### Finding the biaxial strain in the (0001) plane at which W3MoS8 (P-6m2) attains a chosen minimum direct gap

This section concerns the biaxial strain in the (0001) plane needed for the minimum direct gap of W3MoS8 (P-6m2) to reach 0.98 eV, within a tolerance of 0.01 eV. I ran GFN1-xTB calculations in tblite 0.8.0 at successive settings. Calculations can be carried out only at the following settings: 0, +0.75, +1.5 and +2.25 %.

I began at 0 % and obtained 1.08 eV. Starting from an extreme setting gave a value that was too high. With every remaining setting on one side, +1.5 % was tried next, and the result was 0.90 eV. A linear estimate from the last two runs places the target near +0.83 %. I therefore ran at +0.75 %, the closest setting available, and obtained 0.98 eV. With this value inside the tolerance, I stopped the search after three runs in total.